# Screening crystals of two elements for a given maximum zone-centre phonon frequency without LO shift

Here we search 13 crystals of two elements for a maximum zone-centre phonon frequency without LO shift of 72 cm⁻¹, allowing 8 cm⁻¹. The calculations use SevenNet-0 in SevenNet and treat one candidate at a time. From earlier calculations, the mean nearest-neighbour distance of each candidate is already known. The values are listed below.

```
candidate    structure  mean nearest-neighbour distance (Å)
PdF2            rutile                               2.1449
VSi2            I4/mmm                               2.5526
NaAu2      cubic Laves                               2.9753
Ru11Mo            Pmm2                               2.6349
TaAl3           I4/mmm                               2.7229
TiGa            P4/mmm                               2.7972
GaFe3            Fm-3m                               2.4976
ThSn3       Cu3Au type                               3.3655
Pd4B3             C2/c                               2.0883
AlAg           WC type                               2.7906
FeRu         CsCl type                               2.5717
In3Cu5           P-6m2                               2.5593
Fe5Ni3            Cmmm                               2.4451
```

Among crystals of two elements, a larger mean nearest-neighbour distance has mostly gone together with a lower maximum zone-centre phonon frequency without LO shift in earlier results. This helps us decide which candidate to try next.

We begin with TaAl3, which gives 310 cm⁻¹. The result is above the target. We therefore choose a candidate with a larger mean nearest-neighbour distance, namely ThSn3 at 3.3655 Å, and obtain 75 cm⁻¹. With this, the target of 72 cm⁻¹ is met, and the search among the crystals ends.